The search looks among 8 sheets that contain lead for one with an electron affinity of 4.1 eV, to within 0.1 eV. Candidates are calculated one after the other with rev-vdW-DF2 in Quantum ESPRESSO 7.5. The candidates and their band gap, as found in earlier calculations, are as follows.

| candidate | form | band gap (eV) |
|---|---|---|
| GePbO2 | single layer | 2.397 |
| CdPb3O4 | 2 layers | 1.348 |
| SnPb2O3 | 2 layers | 1.378 |
| SnPbO2 | single layer | 2.433 |
| PbO | 5 layers | 1.515 |
| PbBi2Te4 | parallel, Te over Bi | 0.750 |
| PbSb2Te4 | 2 layers | 0.399 |
| SnPbBr4 | single layer | 2.244 |

For sheets that contain lead, earlier results suggest that the electron affinity is mostly smaller where the band gap is larger. The choice of candidates follows this trend.

The search starts with SnPbBr4, whose electron affinity comes out as 4.4 eV. Too high, so SnPbO2 is tried next, with a larger band gap of 2.433 eV. Its result is 2.4 eV. By a linear estimate from the last two results, the target lies near a band gap of 2.272 eV. The closest remaining candidate is GePbO2 (2.397 eV), which gives 2.5 eV. The search ended without a match. Judging by the results so far and the rule that guided the search, the wanted crystal should have a band gap between 2.244 eV and 2.397 eV, but none of the untried candidates falls in that range. The closest result was that of SnPbBr4, at 4.4 eV.